Using VASP 6.6.1 and PBE, the mean nearest-neighbour distance of 14 crystals of space group Immm is calculated candidate by candidate until one reaches 2.6901 Å within 0.0400 Å.

We start from the mean atomic mass, which is known for all candidates:

```
candidate,mean atomic mass (u)
Sc2AlP3,34.97
BiSbSe3,113.53
HfTi4N5,44.00
InSbTe3,123.88
TaVB4,45.86
Pb5SeS4,124.32
Zr2NbCN2,52.56
ZrHf2S6,71.17
Nb2VN3,46.46
Mg3Sn2O5,39.03
CoNi2Si6,38.31
Sn3SeS2,83.20
Zn2Cu3,64.28
ZrHfB4,52.16
```

Since earlier results for crystals of space group Immm show that a higher mean atomic mass mostly comes with a larger mean nearest-neighbour distance, the mean atomic mass serves as a guide. For Zr2NbCN2, the first candidate, the result is 2.2644 Å. Too low, then. Next is Sn3SeS2, whose mean atomic mass of 83.20 u is higher, and it yields 2.9214 Å. By a straight line through the two latest results, the target lies near a mean atomic mass of 72.41 u. Trying ZrHf2S6 (71.17 u) gives 2.6908 Å. That result matches the target of 2.6901 Å, and the search stops after three runs.